At which pressure does the minimum direct gap of AlGa6SbAs6 (Cm) come to 0.66 eV? We accept results within 0.04 eV. The calculations use LDA in SIESTA 5.4.2. The runs are limited to 0, 1, 2 and 4 GPa.

The first result, at 0 GPa, is 0.34 eV. The search started at one end of the range, and the result was too low. That leaves only the settings on one side. I chose 2 GPa for the next run. The result was 0.54 eV. A straight line through the last two runs reaches the target at about 3.2 GPa. The nearest setting we can use is 4 GPa. It gives 0.73 eV. The settings 2 GPa and 4 GPa are neighbours. The target of 0.66 eV lies between their results. Neither result is within the tolerance. The closest one is 4 GPa, with 0.73 eV. A straight line between the two results reaches the target at about 3.3 GPa.

The table below lists all runs in the order they were made.

```
pressure (GPa)  minimum direct gap (eV)
0                                  0.34
2                                  0.54
4                                  0.73
```